How to tune the density of KSrCO3F (P-6m2) through the strain along [0001] under uniaxial stress

Here we search for the strain along [0001] under uniaxial stress that gives KSrCO3F (P-6m2) a density of 2.84 g/cm³, to within 0.01 g/cm³. The calculations are done with CHGNet 0.3.0, using the chgnet package. To answer this, we work with a short list of settings: 0, +1.5, +3 and +4.5 %. No other settings can be used for the runs.

To start, we run the calculation at 0 %. It gives 2.94 g/cm³. At this point the result is too high. Here a basic fact helps us: stretching a crystal usually lowers its density. Following it, we choose +1.5 % for the next run and obtain 2.91 g/cm³.

A straight line through the last two runs reaches the target at about +5.0 %. The nearest setting available is +4.5 %, and it gives 2.85 g/cm³. That result lies within the tolerance, and we can stop here. The search took three runs.